The volume per atom of WMoS4 (P-6m2) as a function of biaxial strain in the (0001) plane, with a search for a target value

For WMoS4 (P-6m2), I want the biaxial strain in the (0001) plane that puts the volume per atom at 17.033 Å³, within 0.070 Å³. The runs use PBE+D3(BJ) in GPAW 26.7.0. The available settings are -2.4, -1.2, 0, +1.2 and +2.4 %, and I have no runs between them.

The run at 0 % comes first and gives 17.330 Å³.

The last result was too high. Since stretching a crystal usually gives it more volume, the target lies toward −1.2 %, and that run gave 16.985 Å³.

That is close enough to the target of 17.033 Å³, and the search ends here.

Interpolating between the runs, I estimate that exactly 17.033 Å³ lies at about −1.03 %.